Which of 16 elemental crystals has a Sommerfeld coefficient of 4.51 mJ/(K²·mol of atoms), within 0.40 mJ/(K²·mol of atoms)? The Sommerfeld coefficient is calculated with PBEsol+DMFT in w2dynamics, one candidate at a time. Geometries: taken from a prior relaxation with r2SCAN. The DMFT results are for the paramagnetic state at 600 K.

The candidates and their quasiparticle mass enhancements, known from earlier runs:

```json
[
  {"candidate": "Pd", "structure": "P6_3/mmc", "mass enhancement": 1.30},
  {"candidate": "Ru", "structure": "bcc", "mass enhancement": 1.46},
  {"candidate": "Rh", "structure": "bcc", "mass enhancement": 1.41},
  {"candidate": "Ti", "structure": "bcc", "mass enhancement": 1.32},
  {"candidate": "Rh", "structure": "hcp", "mass enhancement": 1.25},
  {"candidate": "Mo", "structure": "Fddd", "mass enhancement": 1.11},
  {"candidate": "Co", "structure": "fcc", "mass enhancement": 2.19},
  {"candidate": "Pd", "structure": "hcp", "mass enhancement": 1.31},
  {"candidate": "Pd", "structure": "R-3m", "mass enhancement": 1.30},
  {"candidate": "Mo", "structure": "bcc", "mass enhancement": 1.10},
  {"candidate": "Nb", "structure": "fcc", "mass enhancement": 1.14},
  {"candidate": "Pd", "structure": "bcc", "mass enhancement": 1.22},
  {"candidate": "Ni", "structure": "fcc", "mass enhancement": 2.25},
  {"candidate": "Ru", "structure": "fcc", "mass enhancement": 1.22},
  {"candidate": "Ru", "structure": "Fmm2", "mass enhancement": 1.19},
  {"candidate": "V", "structure": "bcc", "mass enhancement": 1.36}
]
```

Past results for elemental crystals: where the quasiparticle mass enhancement is larger, the Sommerfeld coefficient is mostly larger too. Choosing candidates on that basis.

The first crystal calculated is Mo (bcc), giving 1.52 mJ/(K²·mol of atoms). The value is too low, so the next pick has a larger quasiparticle mass enhancement. Pd (P6_3/mmc), with 1.30, gives 7.60 mJ/(K²·mol of atoms). From a linear estimate the target should lie at a quasiparticle mass enhancement of about 1.20. The nearest candidate still untried is Ru (Fmm2), at 1.19, which gives 2.18 mJ/(K²·mol of atoms). A straight line through the last two results puts the target at a quasiparticle mass enhancement of about 1.24. Nearest of those left is Rh (hcp), at 1.25, and it gives 4.72 mJ/(K²·mol of atoms). Match found: this is the crystal that was looked for. Search closed.